At which pressure does the change in volume per atom of Ag2SnPbO4 (P-6m2) reach -7.371 %, within 0.300 %? I answer this with PBEsol calculations in SIESTA. Runs were possible only at 3, 6, 9 and 12 GPa, so the answer is limited to these settings.

The run at 3 GPa comes first and gives -2.748 %. At the extreme setting used first, the computed value is too high. The remaining settings lie on a single side, and 9 GPa is taken next. It gives -7.263 %. That is close enough to the target of -7.371 %, and the search ends here.